Finding the strain along [010] under uniaxial stress that gives Al4GaP5 (Imm2) a chosen transverse strain

Target: a transverse strain of −0.19 % ± 0.03 % for Al4GaP5 (Imm2). Setting varied: strain along [010] under uniaxial stress. Method: r2SCAN, run in VASP 6.6.1. The accessible settings are limited to -1, -0.5, +0.5 and +1 %.

The first run, at +0.5 %, gives −0.12 %. So far the value is too high, and a crystal that is stretched in one direction usually shrinks across it. Hence the next run uses +1 %. Result: −0.25 %. Neither +0.5 % nor +1 %, which are neighbours, gives a result within the tolerance of the target, although −0.19 % lies between their results. The best is +1 % at −0.25 %. Interpolating linearly gives about +0.77 % for the target.